# Shear strain between [110] and [001] needed for a target mean nearest-neighbour distance of GaInSb2 (P-4m2)

This search varies the shear strain between [110] and [001] for GaInSb2 (P-4m2). The target mean nearest-neighbour distance is 2.7003 Å, within 0.0009 Å. Each run is a calculation with PBEsol in VASP. The available settings are 0, +1.8, +3.6 and +5.4 %. No other setting can be run.

At 0 %, the first run gives 2.7065 Å.

Run 1 was at an end of the available range. The value was too high. The search continues on the one remaining side. Setting +3.6 % gives 2.6949 Å.

Drawing a straight line through the last two results points to about +1.9 %. The next run is at +1.8 %, the nearest possible. It gives 2.7008 Å.

This is close enough. The search stops.